A search over the biaxial strain in the (100) plane for a given mean nearest-neighbour distance of Al2Ga2AsP3 (Pm)

We wanted to find the biaxial strain in the (100) plane at which the mean nearest-neighbour distance of Al2Ga2AsP3 (Pm) came to 2.380 Å, within 0.001 Å, and answered this with PET-OMAD-S calculations in UPET. The available settings were 0, +1.2, +2.4 and +3.6 %, and no calculations were made between or beyond them.

Starting at 0 %, we found 2.370 Å. The result so far was too low. Since stretching a crystal usually moves its atoms apart, the next run used +2.4 %, which gave 2.386 Å. According to a straight line through the two latest points, the target lay near +1.5 %. A run at +1.2 %, as close to this as possible, gave 2.380 Å. This was within the tolerance of the target, and the search ended after three runs.